The question was which of these 11 films that contain manganese has a maximum atomic spin moment of 4.053 μB, give or take 0.060 μB. I ran the candidates one by one with PBEsol in Quantum ESPRESSO. The structures were relaxed with PBE before these calculations. Earlier calculations give the density of states near the Fermi level for each candidate:

| candidate | crystal structure | film | DOS within 0.2 eV of the Fermi level (states/eV per atom) |
|---|---|---|---|
| MnO(001) | rock salt | 13.3 Å | 0.382 |
| MnNi(110) | P4/mmm | 12.5 Å | 0.576 |
| Mn3Pt5Re2Sb5(110) | – | 11 Å, Re at the surface | 0.512 |
| LiMnNi(110) | – | 8 Å, Li at the surface | 0.709 |
| MnFeNi(110) | – | 8 Å, Fe at the surface | 1.100 |
| Mn2Fe2Ni(001) | – | 7 Å, Mn at the surface | 2.018 |
| MnP(001) | – | 9 Å, P at the surface | 0.642 |
| MnPtSb(110) | – | 11 Å, Mn at the surface | 0.428 |
| MnGa(110) | P4/mmm | 13.4 Å | 0.622 |
| MnNi2(110) | – | 8 Å, Ni at the surface | 1.139 |
| Mn3P2Te(001) | – | 9 Å, Te at the surface | 0.638 |

Earlier results help here. For films that contain manganese, those with a higher density of states near the Fermi level mostly show a smaller maximum atomic spin moment. So the density of states near the Fermi level guides the search. The first run was for Mn2Fe2Ni(001). It gave a maximum atomic spin moment of 2.709 μB. The result was below the target. So I went to a lower density of states near the Fermi level and chose MnFeNi(110) (1.100 states/eV per atom). That gave 3.671 μB. Drawing a straight line through the last two points gives a density of states near the Fermi level of roughly 0.735 states/eV per atom. LiMnNi(110), at 0.709 states/eV per atom, is the nearest one left. It gave 3.498 μB. The rule of thumb failed for LiMnNi(110). Its result moved away from the target, so density of states near the Fermi level doesn't decide everything. The search went on. With the value below the target, MnO(001) is tried next for its lower density of states near the Fermi level of 0.382 states/eV per atom. The result is 4.085 μB. That matches 4.053 μB within the tolerance. This is the one. It took four runs.